**Finding the strain along [010] under uniaxial stress that gives ZrTi2GeO8 (P2) a chosen volume per atom**

The task here is to find the strain along [010] under uniaxial stress at which the volume per atom of ZrTi2GeO8 (P2) comes to 12.295 Å³, within 0.006 Å³. We answer it by calculation with PET-OMat-S in UPET 0.3.1. Only a discrete set of settings can be examined here, namely -1.5, 0, +1.5 and +3 %.

Starting at +3 %, we find 12.335 Å³. The value so far is too high. Since stretching a crystal usually gives it more volume, the next setting lies on the side that corrects this, and it is 0 %. It gives 12.261 Å³.

A linear estimate from the last two runs places the target near +1.4 %. We take the nearest available setting, +1.5 %, and obtain 12.297 Å³. The target of 12.295 Å³ is thus met within the tolerance, and the search ends.